Runs at different values of the biaxial strain in the (010) plane were performed with PBEsol in VASP in order to bring the strain normal to the plane of TiO2 (Pbcn) to 1.03 %, within 0.10 %. Only the settings -1, -0.5, +0.5 and +1 % could be sampled in the runs.

At +1 %, a value of −1.00 % is obtained.

It is known that a crystal that is stretched in a plane usually gets thinner across it. With the value so far too low, −0.5 % was therefore calculated next, giving 0.53 %.

Assuming a linear dependence between the last two points, the target would be reached at about −0.99 %. At −1 %, the nearest setting available, 1.06 % is obtained.

At −1 %, the value of 1.06 % meets the target of 1.03 %, after three runs in total.